## Searching crystals of space group P-3m1 for a target transverse speed of sound

Among 9 crystals of space group P-3m1, you look for a transverse speed of sound of 3.920 km/s, with a tolerance of 0.090 km/s. The calculations run one by one in UPET 0.3.1 with PET-OMAD-S.

Earlier calculations give the mean nearest-neighbour distance for every candidate. We collect these values in the following table.

| candidate | mean nearest-neighbour distance (Å) |
|---|---|
| Al3Cu | 2.6466 |
| Sc3C2I | 2.4113 |
| TiMoN2 | 2.1249 |
| HfTaN2 | 2.2389 |
| YGa5N6 | 2.1564 |
| Ca3CdHg2 | 3.1997 |
| PdPtTe2 | 2.7885 |
| HfTaC2 | 2.2840 |
| Al2Ru3Si | 2.5303 |

Earlier results for crystals of space group P-3m1 show that a larger mean nearest-neighbour distance mostly goes with a lower transverse speed of sound. We use this to choose the next candidate. First you compute Al3Cu and get 2.640 km/s. That is too low, so the next candidate has a smaller mean nearest-neighbour distance: HfTaN2, with 2.2389 Å. It gives 3.256 km/s. To raise the value, you take TiMoN2, with a smaller mean nearest-neighbour distance (2.1249 Å), and obtain 5.033 km/s. From a linear estimate, the target sits at a mean nearest-neighbour distance of about 2.1963 Å. YGa5N6, with 2.1564 Å, is the nearest candidate left and gives 3.960 km/s. The value is close enough to 3.920 km/s, so this crystal is the answer.